Finding the share of Ga replaced by Al that gives GaP (zinc blende) its target entropy at 298 K

This memo tracks a search: for GaP (zinc blende), what share of Ga replaced by Al brings the entropy at 298 K to 24.43 J/(K·mol of atoms) within 0.30 J/(K·mol of atoms)? Each run uses PET-OMAD-S in UPET 0.3.1. We can run the calculations at 0, 25, 50, 75 and 100 % and at no other settings.

Our first run is at 25 %. It comes out at 25.68 J/(K·mol of atoms). That is too high, and one run does not show which way to move, so the second run goes at 0 %. It gives 27.07 J/(K·mol of atoms). A linear estimate from the last two points puts the target near 47 %, so we run the closest setting, 50 %, and get 24.30 J/(K·mol of atoms). That is inside the tolerance, so the search stops here after three runs.